Which pressure gives Te (P3_121) a lattice parameter a of 4.4042 Å, within 0.0100 Å? To find out, we calculate the lattice parameter a with r2SCAN in VASP 6.6.1 at several settings. We can carry out runs at 0, 0.5, 1, 1.5 and 2 GPa and at no other settings.

The search opens with a run at 0 GPa, which gives 4.6027 Å. So far the value is too high. Physics gives a clear hint here: pressure usually shortens the lattice parameters. Following that hint, we move to 1 GPa and obtain 4.4573 Å. A straight line through the last two runs reaches the target at about 1.37 GPa. The nearest setting available is 1.5 GPa, which gives 4.4090 Å. This is within the tolerance, and the search ends here after three runs.